## Search over share of S replaced by Te for a set formation energy in Li3NbS4 (P-43m)

This entry looks for the share of S replaced by Te at which Li3NbS4 (P-43m) has a formation energy of −1.062 eV/atom, within 0.020 eV/atom. The runs use PBE in CP2K. The settings that can be computed are 0, 25, 50, 75 and 100 %.

The first run, at 50 %, gives −0.970 eV/atom. The value lies above the target. A second point is needed. At 100 %, the result is −0.753 eV/atom. A straight line through the last two runs reaches the target at about 29 %. The nearest available setting is 25 %. It gives −1.074 eV/atom. This lies close enough to the target of −1.062 eV/atom. The search stops after three runs.